## Screening films that contain tin for a target minimum direct gap

Among 12 films that contain tin, which one has a minimum direct gap of 1.81 eV to within 0.10 eV? I find out by calculating candidates one by one with PBE, in VASP 6.6.1.

From earlier calculations, the candidates have the mean nearest-neighbour distances shown here.

\begin{tabular}{lrrr}
\hline
candidate & crystal structure & film & mean nearest-neighbour distance (Å) \\
\hline
SnTe(110) & rock salt & 13.6 Å & 3.016 \\
BaAg2SnSe4(001) & I222 & 8.6 Å & 2.663 \\
Hf2Sn3O10(110) & – & 7 Å, Hf at the surface & 1.996 \\
SnSe2(001) & Fd-3m & 8.3 Å & 2.684 \\
Sn2Pb3SeS4(11-20) & R3m & 8.5 Å & 2.714 \\
TiSnO4(110) & I4\_1md & 4.7 Å & 1.894 \\
Cs2SnCl6(100) & Fm-3m & 3.8 Å & 2.714 \\
HfSnO4(010) & Cmmm & 13.8 Å & 2.034 \\
MgSnO3(0001) & R-3 & 14.3 Å & 2.028 \\
Ge4SnTe4S(11-20) & R3m & 8.4 Å & 2.723 \\
Si2GeSnC2(010) & Cm & 3.5 Å & 1.937 \\
HfSnS4(110) & Imma & 5.2 Å & 2.411 \\
\hline
\end{tabular}

Earlier results for films that contain tin show that those with a larger mean nearest-neighbour distance mostly have a smaller minimum direct gap, and I use this to guide the choice.

A first calculation, for MgSnO3(0001), gives a minimum direct gap of 2.85 eV.

To bring the value down I take HfSnS4(110), whose mean nearest-neighbour distance of 2.411 Å is larger. It yields 1.24 eV.

The result stays under the target, so the next candidate should have a smaller mean nearest-neighbour distance. For HfSnO4(010), with 2.034 Å, I get 1.77 eV.

This crystal fits 1.81 eV, and it ends the search after three runs.